Target Young's modulus 76.9 GPa, tolerance 2.0 GPa, among 8 crystals that contain magnesium. Calculations one candidate at a time, PET-OMat-S in UPET. Candidates and their volume per atom from prior calculations:

```
candidate              volume per atom (Å³)
MgAuSb (half-Heusler)                 23.17
Mg2Hg2TeSe2S (Pm)                     29.34
MgVPI (P4/mmm)                        21.49
MgZn2Cd2CoO6 (Cm)                     13.76
LaMg (CsCl type)                      31.26
LaPr3Mg8 (P-4m2)                      27.69
Mg2WMoO8 (C2)                         13.42
MgTiPt2 (P4/mmm)                      15.85
```

Earlier results for crystals that contain magnesium show that a larger volume per atom mostly goes with a lower Young's modulus. This guides the choice of the next candidate. Run 1: LaPr3Mg8. Result 38.5 GPa. Since the value is below the target, MgVPI follows, with its smaller volume per atom of 21.49 Å³. It gives 75.9 GPa. That matches the target within tolerance. The search ends with this crystal.